Here I determine the strain along [1-100] under uniaxial stress at which LaPt5 (P6/mmm) reaches a uniaxial stress of -3.609 GPa, within 0.300 GPa, by calculation with PBEsol in GPAW. Runs are only possible at -1.6, -0.8, +0.8 and +1.6 %.

The first run, at +1.6 %, gives 3.086 GPa. The result is too high. I know that more stretching needs more tensile stress, so the next setting is +0.8 %. It gives 1.595 GPa. I draw a straight line through the last two results. It meets the target near -1.99 %, so I run at -1.6 %, the closest setting, and get -3.462 GPa. With this I have met the target of -3.609 GPa after three runs.